# Screening crystals that contain zinc for a prescribed effective electron mass

We search 13 crystals that contain zinc for an effective electron mass of 0.10 mₑ, allowing a tolerance of 0.02 mₑ. Each candidate is treated individually with GPAW 26.7.0 at the PBEsol level. Earlier calculations provide the band gap for every candidate, as summarised in the following table.

```
candidate,band gap (eV)
Mg3ZnTe4 (Cm),1.639
Zn2Cd4Se5S (P3m1),0.594
ZnCd4Te5 (Cm),0.738
MgZn3F8 (Immm),3.953
MgZn5O6 (Cm),1.048
Na2ZnSnO4 (C222_1),1.739
Cs3ZnBr5 (I4/mcm),3.714
Zn4HgTe5 (I-4),0.831
Zn6As2PBr3 (P1),0.345
MgZn8CdSe10 (P3m1),0.957
Mg3Zn3Cd2O8 (Cm),0.601
Zn3Te2Se (I-4m2),1.056
ZnCd3Se4O12 (P-1),3.224
```

Earlier results for crystals that contain zinc show that those with a larger band gap mostly also have a larger effective electron mass. This tendency guides the choice of candidates.

The first candidate is MgZn3F8, with a calculated effective electron mass of 0.46 mₑ.

The result being too high, the search proceeds to Mg3ZnTe4, whose band gap of 1.639 eV is smaller. It returns 0.16 mₑ.

The linear estimate based on the preceding two results gives a band gap of roughly 1.176 eV. We therefore calculate Zn3Te2Se (1.056 eV), the closest remaining candidate, and obtain 0.09 mₑ.

This crystal is therefore the one sought, and the search ends after three runs.